Target band gap for SrF2 (fluorite): search over the thickness of a film with (110) faces

At which thickness of a film with (110) faces does the band gap of SrF2 (fluorite) reach 6.337 eV, within 0.001 eV? We answer this with r2SCAN calculations in VASP. Runs are possible only at 4.1, 8.2, 12.2 and 16.3 Å.

We start at 16.3 Å. The result is 6.334 eV.

The first run used a setting at one end of the range. Its result was too low. Only settings on one side remain, so the next run uses 12.2 Å. It gives 6.337 eV. This is within the tolerance, so the search ends.